The question was which of 8 crystals of space group P3m1 that contain nitrogen had an elastic constant C11 of 277 GPa, within 10 GPa. We calculated the elastic constant C11 one candidate at a time, with MACE-MPA-0 in MACE. The table shows the formation energy of the candidates, as found in earlier calculations.

| candidate | formation energy (eV/atom) |
|---|---|
| AlBAsN | -0.5857 |
| ZrTaCN | -1.0763 |
| MgGeAsN | -0.4044 |
| HfTiMo2CN3 | -0.6927 |
| Zr2NbAl3N6 | -1.2090 |
| HfV2CN2 | -1.0244 |
| AlGa2As2N | -0.3119 |
| TaNb5N6 | -0.7841 |

For crystals of space group P3m1 that contain nitrogen, earlier data linked formation energy and elastic constant C11. A higher formation energy mostly came with a lower elastic constant C11. That guided which candidate we tried. First came AlBAsN. Its elastic constant C11 was 203 GPa. That was too low. So a crystal with a lower formation energy came next: TaNb5N6, with -0.7841 eV/atom. It gave 272 GPa. This was the one. It met the target of 277 GPa, and the search ended after two runs.